Calculations with PBE in the unnamed plane-wave code were used to determine the biaxial strain in the plane normal to [001] for which Ta (bcc) reaches a pressure of -1.4 GPa, within 0.2 GPa. The available runs are restricted to -3, -2.5, -2, -1.5, -1, -0.5, +0.5, +1, +1.5, +2, +2.5 and +3 %, and intermediate settings were not computed.

At +1.5 %, the starting point, the result is -2.1 GPa. The value so far is too low, and since stretching a crystal lowers the pressure in it, the next run moved to -0.5 %, which gave 0.8 GPa. By a linear estimate from the last two results the target lies near +1.02 %, so the next run was at +1 %, the closest available, giving -1.5 GPa. The result falls within the tolerance, so no further runs are needed. In total the search took three runs.